Adjusting the biaxial strain in the (001) plane to obtain a chosen volume per atom for SiGe2C (P-4m2)

This study searches for the biaxial strain in the (001) plane that brings the volume per atom of SiGe2C (P-4m2) to 17.0 Å³, to within 0.1 Å³, using r2SCAN+rVV10 calculations in VASP 6.6.1. Runs can be performed at -3, -1.5, 0, +1.5 and +3 %, and at no settings in between.

The first run, at 0 %, gives 16.4 Å³. At this point the result is too low. It is known that stretching a crystal usually gives it more volume. This points the search toward +3 %, where the value is 17.1 Å³. This meets the target of 17.0 Å³ within the tolerance, so the search stops after two runs. Interpolation between the calculated runs gives about +2.57 % as the setting for exactly 17.0 Å³.